# Finding the biaxial strain in the (010) plane at which CsPbBr3 (Pnma) reaches a target band gap

The aim of this numerical experiment is to find the biaxial strain in the (010) plane at which the band gap of CsPbBr3 (Pnma) reaches 3.24 eV, within 0.01 eV, using r2SCAN+rVV10 calculations in VASP. Before these calculations, the crystal structures had been relaxed with r2SCAN. The setup permits computations at -1.5, -1, -0.5 and 0 %, and no further settings are included in the series.

The search opens with a run at −0.5 %, which gives 3.21 eV. The first value is below the target, and to learn which direction to take, we perform a second run at −1.5 %, where the result is 3.13 eV. A linear estimate based on the two latest runs puts the target near −0.12 %. Running at 0 %, the nearest available setting, we obtain 3.24 eV. This lies within the tolerance around the target of 3.24 eV, so the search ends here after three runs.

All calculations made in the course of this search appear in the table below, in the order in which they were run.

| strain (%) | band gap (eV) |
|---|---|
| −0.5 | 3.21 |
| −1.5 | 3.13 |
| 0 | 3.24 |